### Finding a crystal with the wanted ionisation energy among films that contain nitrogen

Among 8 films that contain nitrogen, I wanted one with an ionisation energy of 4.188 eV, to within 0.100 eV. The ionisation energy was calculated with PBE in Quantum ESPRESSO for one candidate at a time. The crystal structures were relaxed with PBEsol before these calculations. From earlier calculations I have the band gap for every candidate:

\begin{tabular}{lrrr}
\hline
candidate & crystal structure & film & band gap (eV) \\
\hline
GaIn2N3(110) & – & 11 Å, Ga at the surface & 0.399 \\
TaNO(001) & P2\_1/c & 10.2 Å & 1.850 \\
AlGaInN3(010) & Cm & 14.7 Å & 1.266 \\
YScAlN3(11-20) & P3m1 & 9.5 Å & 0.978 \\
Sc2GaN3(10-10) & – & 8 Å, Sc at the surface & 0.844 \\
ScN(001) & rock salt & 4.5 Å & 0.477 \\
YSc2N3(010) & Immm & 4.6 Å & 0.510 \\
Si3N4(0001) & P6\_3/m & 5.8 Å & 2.311 \\
\hline
\end{tabular}

I chose the next candidate using a trend from earlier results for films that contain nitrogen: where the band gap is larger, the ionisation energy is mostly higher as well.

First candidate: TaNO(001), with 6.902 eV. To bring the value down I chose YSc2N3(010), with a smaller band gap (0.510 eV). It gives 3.052 eV. The linear estimate from the last two points gives a band gap of about 0.905 eV. Of the remaining crystals, Sc2GaN3(10-10) comes closest at 0.844 eV, with 4.201 eV. That matches the target of 4.188 eV within the tolerance, so this crystal is the one, found after three runs.